The question is which of 12 crystals of space group Cm that contain oxygen has a volume per atom of 12.422 Å³, within 0.080 Å³. I calculated the volume per atom with PBEsol in GPAW, one candidate at a time. These are the candidates, along with their mean atomic mass, which is already known:

| candidate | mean atomic mass (u) |
|---|---|
| MnH4BrClO2 | 22.9 |
| Sc2SiGeO7 | 27.5 |
| Zr2HfTiO8 | 44.7 |
| Ta3NbO10 | 56.8 |
| ScTa2InO8 | 54.1 |
| ScTaNbAlO8 | 39.5 |
| Na3AuH4O4 | 27.8 |
| LaTi2RuO6 | 43.2 |
| BaSrZrHfO6 | 59.1 |
| HfCd2SnO6 | 61.8 |
| Ti2NbVO8 | 30.6 |
| Co2WGeO7 | 44.2 |

For crystals of space group Cm that contain oxygen, earlier results suggest that those with a higher mean atomic mass mostly have a larger volume per atom too. That helps narrow down which candidate to try.

1. Na3AuH4O4 comes first, at 10.290 Å³.
2. Since the result is below the target, I picked a crystal with a higher mean atomic mass, ScTa2InO8 with 54.1 u, and got 12.766 Å³.
3. That's too high, so next is a crystal with a lower mean atomic mass: Co2WGeO7, at 44.2 u. It gives 12.398 Å³.

This one meets the target of 12.422 Å³, so the search ends here after three runs.